## Sr2BrN (R-3m): volume per atom against share of Sr replaced by Ca

Task: find the share of Sr replaced by Ca at which the volume per atom of Sr2BrN (R-3m) reaches 22.8 Å³, within 0.2 Å³. Calculations with PBEsol in VASP. Runs are available only at 0, 25, 50, 75 and 100 %.

First run at 50 % gives 22.1 Å³. Value too low. Probe at 75 % to find the direction: 20.9 Å³. A line through the last two results gives about 35 %. Nearest setting is 25 %, result 22.9 Å³. The result is close enough to 22.8 Å³. Search ends.